**A target minimum direct gap among crystals of space group R3 that contain oxygen**

The task: find, among 14 crystals of space group R3 that contain oxygen, a crystal whose minimum direct gap is 0.567 eV within 0.100 eV. We run LDA in SIESTA 5.4.2, one candidate at a time. Here is the volume per atom of each candidate, as found in earlier calculations.

```
candidate   volume per atom (Å³)
AlInO3                     10.59
NaNb2CuO6                  11.04
Li7NbO6                     8.93
AlGa2InO6                   9.95
Sc2GaInO6                  11.11
AlGa3O6                     9.23
Cd2SiGeO6                  10.66
NaLiBi2O6                  12.44
Al3Ga3WO12                  9.36
MgCdSn2O6                  11.88
Sc3GaO6                    10.81
MgZnSi2O6                   8.71
MgZnGe2O6                   9.70
SnSb2O6                    14.58
```

Earlier results for crystals of space group R3 that contain oxygen show that those with a larger volume per atom mostly have a smaller minimum direct gap. We use this to choose the next candidate.

For Li7NbO6, the first candidate, the minimum direct gap is 3.990 eV. Too high, which points to a larger volume per atom. NaLiBi2O6, at 12.44 Å³, gives 0.628 eV. This is the crystal we were after, found after two runs.